**Determination of the share of Ti replaced by Zr at which TiN (rock salt) attains a target Young's modulus**

It was to be determined at which share of Ti replaced by Zr the Young's modulus of TiN (rock salt) comes to 429.8 GPa within 5.0 GPa. Calculations were performed with VASP at the PBEsol level. Only the settings 0, 25, 50, 75 and 100 % can be used for the runs.

The starting point was 25 %, for which 456.6 GPa was found. With the value above the target and only one run available, a second point was required. At 0 %, 500.6 GPa was obtained. A linear estimate from the two most recent runs gives about 40 %. Since 50 % is the nearest available setting, it was used. The result was 429.5 GPa. This lies within the tolerance, and the search is ended.